To find which of 13 crystals that contain bismuth came to a maximum zone-centre phonon frequency without LO shift of 199.1 cm⁻¹, within 5.0 cm⁻¹, candidates were calculated singly in the unnamed plane-wave code with rVV10. Earlier calculations had given the volume per atom for each candidate, listed in the table below.

| candidate | structure | volume per atom (Å³) |
|---|---|---|
| GeSnBi4S8 | C2/m | 25.9 |
| Sr2Bi2Te5 | P-3m1 | 38.2 |
| BiTeF | P6_3mc | 27.8 |
| GeBi3SbSe7 | P3m1 | 28.5 |
| InBiS3 | R3m | 24.9 |
| GeBi2Te2Se2 | R3m | 31.3 |
| Ga3GeBiTe7 | P3m1 | 30.1 |
| Sr2TaBiO6 | Pmm2 | 17.1 |
| Bi2Te3 | R-3m | 36.2 |
| GeBi2Sb2Te7 | P3m1 | 33.9 |
| In3GeBiTe7 | P3m1 | 32.6 |
| BiTeBr | Pnma | 34.3 |
| SnBiSbS4 | R3m | 25.9 |

For crystals that contain bismuth, earlier results indicated that the maximum zone-centre phonon frequency without LO shift was mostly lower where the volume per atom was larger. This rule guided the search.

1. InBiS3 was calculated first. Its maximum zone-centre phonon frequency without LO shift was 265.1 cm⁻¹.
2. Too high. The search moved to a larger volume per atom and chose GeSnBi4S8, at 25.9 Å³, which gave 251.4 cm⁻¹.
3. Since the value exceeded the target, the next candidate was BiTeF, with a larger volume per atom of 27.8 Å³. Its result was 202.1 cm⁻¹.

As this crystal met the target of 199.1 cm⁻¹, it was taken as the result of the search.